The aim is to find, among 10 crystals that contain aluminium, a crystal whose Debye temperature equals 753 K to within 20 K. Candidates are evaluated successively by PBE calculations with the unnamed code.

The mean atomic mass of each candidate, already known, is listed below.

```
candidate    structure  mean atomic mass (u)
Al5GaSb2As4         Cm                  62.3
AlGa6N7           C2/m                  38.8
Al2In4As5P          P1                  76.6
Sc2AlGaN4           Cm                  30.3
AlGaPN          P222_1                  35.4
AlW3C2        P6_3/mmc                 100.4
Sc3AlGaN5          R3m                  30.2
Al3GaCo4         Im-3m                  48.3
GaAlSb2         Pmn2_1                  85.1
Al5GaN6           P31m                  24.1
```

Among crystals that contain aluminium, previous calculations indicate that a higher mean atomic mass generally accompanies a lower Debye temperature, and the selection is made accordingly.

Calculation of the Debye temperature of Al3GaCo4, the first candidate, gives 561 K. The result being too low, the search proceeds to Al5GaN6, whose mean atomic mass of 24.1 u is lower. It returns 842 K. A linear estimate from the two most recent results suggests a mean atomic mass of approximately 31.8 u. The nearest remaining candidate is Sc2AlGaN4, with 30.3 u, which yields 764 K. Accordingly, this is the crystal in question, and the search ends here.